### Target refractive index within crystals that contain lutetium

Which of 10 crystals that contain lutetium has a refractive index of 2.056, within 0.010? The refractive index is calculated with r2SCAN in the unnamed plane-wave code, one candidate at a time. The table lists the minimum direct gap of every candidate, taken from earlier calculations.

```
candidate  structure  minimum direct gap (eV)
LuScAs2O8      I-4m2                     4.67
LuNbO4          C2/m                     4.04
LuScF6          P2/m                     5.43
LuYIn2O6        Imm2                     2.80
LuHO2         Pmn2_1                     4.97
LuTa2InO8         P2                     4.34
Lu2Si2O7      P2_1/m                     5.83
Ba2LuSbO6      Fm-3m                     4.40
Lu2O3           R-3c                     4.60
LuGaO3          R-3c                     4.66
```

Guide for crystals that contain lutetium, from earlier results: a larger minimum direct gap mostly comes with a lower refractive index. Lu2Si2O7 is run first and yields 1.779. To bring the value up, Ba2LuSbO6 follows, whose minimum direct gap of 4.40 eV is smaller. Result: 2.006. A straight line through the last two results puts the target at a minimum direct gap of about 4.09 eV. Of those left, LuNbO4 comes nearest (4.04 eV) and gives 2.014. The result falls short, so the search moves to a smaller minimum direct gap: LuYIn2O6 (2.80 eV) yields 2.047. The result for LuYIn2O6, 2.047, is within tolerance. In all, four runs.